# The biaxial strain in the (100) plane at which W2SeS3 (Cm) attains a chosen band gap

The aim here is to find the biaxial strain in the (100) plane at which W2SeS3 (Cm) has a band gap of 0.844 eV to within 0.008 eV. We address this with LDA in VASP. All structures were taken from an earlier relaxation with PBE+D3(BJ). Runs are available at -2, -1, 0, +1 and +2 % and at no other settings.

At 0 %, the starting point, the result is 0.815 eV. This is too low, and a single run does not tell us which way to go, so we made a second run at +1 %. It gives 0.793 eV.

From a straight line through the last pair of results, the target should be reached near -1.3 %. The nearest setting available to us is -1 %, and it yields 0.841 eV. This is within the tolerance of the target value, so the search ends here after three runs.